**Tuning the electron affinity of InSb (wurtzite) by varying the thickness of a film with (10-10) faces**

At which thickness of a film with (10-10) faces does the electron affinity of InSb (wurtzite) come to 3.62 eV, within 0.02 eV? This is found out here by a series of calculations with r2SCAN, carried out in VASP. It should be kept in mind that runs are possible at 4, 8, 11.9 and 15.9 Å and at no other settings.

The first run is made at 8 Å, and a value of 3.85 eV is obtained. The result is too high, but with only one run it is not known which way the setting should be changed. A second run is therefore made at 11.9 Å, and 3.92 eV is obtained. The value has moved away from the target. The setting is therefore changed in the other direction, to 4 Å, where 3.63 eV is obtained. The result is close enough to the target, 3.62 eV, and no further runs are needed. In total, three runs were made.

The table below summarises the runs described above, listed in the order in which they were performed.

| thickness (Å) | electron affinity (eV) |
|---|---|
| 8 | 3.85 |
| 11.9 | 3.92 |
| 4 | 3.63 |